For H5C9SClO (P-1), the volume per atom depends on the pressure. The aim is to find the setting that gives 10.859 Å³ within a tolerance of 0.080 Å³, and r2SCAN+D4 calculations in the unnamed code are used for this. It is assumed that runs are possible at 0, 0.5, 1 and 2 GPa and at no other settings.

First, the calculation is carried out at 0 GPa. The result is 11.085 Å³. The next setting is fixed by the observation that pressure lowers the volume per atom. As the present value is too high, the run is made at 1 GPa. It gives 10.380 Å³. Drawing a straight line through the two most recent results places the target at about 0.32 GPa. The calculation is carried out at 0.5 GPa, the setting closest to this, giving 10.680 Å³. Between 0 GPa and 0.5 GPa, which are neighbours among the available settings, the result passes through 10.859 Å³. Neither value is within the tolerance, however. The setting 0.5 GPa comes closest, giving 10.680 Å³. If a straight line is drawn between the two results, the target is met at about 0.28 GPa.